Here we search for the pressure that gives H4CSN2 (Pnma) a minimum direct gap of 3.46 eV, to within 0.02 eV. The calculations are done with vdW-DF, using SIESTA. Before these calculations, the crystal structures had been relaxed with HSE06+D3. To answer this, we work with a short list of settings: 0, 2, 4, 6 and 8 GPa. No other settings can be used for the runs.

Our first calculation is at 4 GPa, and the result is 3.14 eV. So far the value is too low. To learn which way to move, we need a second point, and we take it at 8 GPa. The result is 2.99 eV. The result moved away from the target, so we reverse the direction and run at 2 GPa. It gives 3.27 eV. The last two runs define a straight line, and that line reaches the target near −2.1 GPa. The closest setting on offer is 0 GPa. It gives 3.46 eV. This is close enough to the target of 3.46 eV, so the search ends after four runs.